Using r2SCAN in the unnamed code, the biaxial strain in the (100) plane is varied until the maximum zone-centre phonon frequency without LO shift of Si9Ge3N16 (P1) lies within 1.0 cm⁻¹ of 1041.2 cm⁻¹. Runs are possible at -1.5, -1, -0.5 and 0 % only, so the answer has to be one of these settings.

The search begins at -1 %, with a result of 1050.1 cm⁻¹. This is too high, and one run does not show which way to go, so a second run is made at 0 %. It gives 1032.9 cm⁻¹. Drawing a straight line through the last two results puts the target at about -0.48 %. Of the available settings, -0.5 % is nearest, and it gives 1041.1 cm⁻¹. This is within the tolerance, and the search ends after three runs.